# Surface energy among films with (11-20) faces

We look for a crystal with a surface energy of 0.65 J/m², allowing 0.06 J/m². There are 13 candidates, all films with (11-20) faces. The calculations use LDA in GPAW, one candidate at a time. Earlier calculations give the mean nearest-neighbour distance of each candidate. The table lists them.

| candidate | crystal structure | film | mean nearest-neighbour distance (Å) |
|---|---|---|---|
| ZnGaNiBi(11-20) | P3m1 | 4.1 Å | 2.37 |
| CdHgTeS(11-20) | P3m1 | 4.3 Å | 2.49 |
| GaInSb2(11-20) | R3m | 8.9 Å | 2.66 |
| Si2GeC(11-20) | P3m1 | 3.4 Å | 1.97 |
| Cd3Te2Se(11-20) | P3m1 | 6.7 Å | 2.64 |
| Ga2AsP(11-20) | P3m1 | 7.8 Å | 2.35 |
| Si2GeSnC2(11-20) | P3m1 | 5.2 Å | 1.95 |
| BeSnAs2(11-20) | R3m | 3.9 Å | 2.27 |
| B2SbAs(11-20) | R3m | 3.5 Å | 2.01 |
| MgGeO3(11-20) | R-3 | 9.8 Å | 1.87 |
| HfTiN2(11-20) | P-6m2 | 9.0 Å | 2.07 |
| Zn2SeS(11-20) | P3m1 | 7.7 Å | 2.28 |
| Pb3TeSeS(11-20) | P3m1 | 6.4 Å | 2.74 |

Earlier results for films with (11-20) faces show that a larger mean nearest-neighbour distance mostly goes with a lower surface energy. We use this to choose.

The calculation for Zn2SeS(11-20) comes first. It gives a surface energy of 0.53 J/m².

The value is too low. A smaller mean nearest-neighbour distance should help, so we try BeSnAs2(11-20) (2.27 Å). It gives 0.68 J/m².

This crystal fits. The search stops here.